Goal of this search: a Young's modulus of 85.8 GPa for SnTe (rock salt), with a tolerance of 0.9 GPa. The setting varied is pressure. Calculations use PBEsol in VASP. Each run must use one of the listed settings. These are 0, 1.5, 3 and 6 GPa.

Run one is at 1.5 GPa. It yields 80.6 GPa. Below target. To learn which way to move, a second run is made at 0 GPa. It gives 75.6 GPa.

The linear estimate from the last two runs is 3.1 GPa. Nearest to that is 3 GPa, which gives 85.6 GPa. This is close enough to 85.8 GPa. The answer is 3 GPa, with 85.6 GPa, after three runs.

The next table collects the runs described above. Their order is the order in which they were made.

\begin{tabular}{lr}
\hline
pressure (GPa) & Young's modulus (GPa) \\
\hline
1.5 & 80.6 \\
0 & 75.6 \\
3 & 85.6 \\
\hline
\end{tabular}